PBEsol calculations in VASP locate the pressure that gives InTl2I3 (Cmmm) a volume per atom of 31.68 Å³, within 0.20 Å³. The setup permits calculations at 0, 1.5, 3 and 4.5 GPa and at no other settings.

A first calculation at 4.5 GPa returns 30.60 Å³. The current result is too low, and pressure lowers the volume per atom. The search therefore tries 1.5 GPa next and obtains 33.18 Å³. From the last two runs, a linear estimate gives about 3.2 GPa. The closest setting is 3 GPa, and it gives 31.74 Å³. This lies within the tolerance around the target of 31.68 Å³, so the search stops after three runs.